Among 12 crystals that contain germanium, we looked for one with a minimum direct gap of 4.07 eV, within 0.10 eV. The minimum direct gap was calculated with PBEsol in VASP 6.6.1, candidate by candidate.

Each candidate had a mean nearest-neighbour distance from previous calculations. These values are listed below.

```
candidate  structure  mean nearest-neighbour distance (Å)
Ge2BiSbS5         Cm                               2.5382
GeO2        P4_2/mnm                               1.8855
HfGe2N4       P2_1/m                               1.8749
Li8GeSnO8       Amm2                               1.8864
SiGe7             Cm                               2.4250
CaAg2GeO4      I-42m                               1.9644
SiGe2SnO8         P1                               1.7162
Ge3P4           P31c                               2.3359
SiGe2          P-3m1                               2.3961
ZnIn2GeO6       I4/m                               1.9389
Zr2TiGeO8        I-4                               1.8691
TiGeO4          R-3m                               1.7491
```

We relied on a trend seen in crystals that contain germanium. Where the mean nearest-neighbour distance was larger, the minimum direct gap was mostly smaller. The next candidate was picked on that basis.

We started with Zr2TiGeO8. It gave 3.43 eV. That was too low. So a crystal with a smaller mean nearest-neighbour distance came next: TiGeO4, with 1.7491 Å. It gave 4.06 eV. That was within the tolerance, so this crystal was the one sought. No more crystals were tried.